Goal: a mean nearest-neighbour distance of 2.768 Å for YNiSb (half-Heusler), within 0.003 Å, by choice of biaxial strain in the (001) plane. The runs are done with PBEsol in VASP 6.6.1. The choice of settings is limited to 0, +1.2, +2.4 and +3.6 %.

Starting at 0 % gives 2.715 Å. The value so far is too low. Since stretching a crystal usually moves its atoms apart, the next run uses +2.4 %. It gives 2.750 Å. A straight line through the last two points hits the target at about +3.6 %. At +3.6 %, the closest available, we obtain 2.768 Å. This falls within the tolerance. The search is complete after three runs.

For reference, the runs described so far appear below in the order they were made.

```json
[
  {"strain (%)": 0, "mean nearest-neighbour distance (Å)": 2.715},
  {"strain (%)": 2.4, "mean nearest-neighbour distance (Å)": 2.750},
  {"strain (%)": 3.6, "mean nearest-neighbour distance (Å)": 2.768}
]
```